We seek the pressure at which Si3Ge3N8 (Pm) has a density of 4.36 g/cm³. A deviation of 0.01 g/cm³ is accepted. The density is calculated with MACE-MPA-0, using MACE. Calculations are available only at the following settings: 0, 2, 4 and 6 GPa.

The first run, at 0 GPa, gives 4.24 g/cm³.
So far the result is too low. It is known that pressure raises the density. The search therefore moves to 4 GPa. The value there is 4.32 g/cm³.
A linear estimate from the last two results points to about 6.0 GPa. We take the closest setting, 6 GPa, and obtain 4.36 g/cm³.
That value falls within the tolerance, and the search stops here.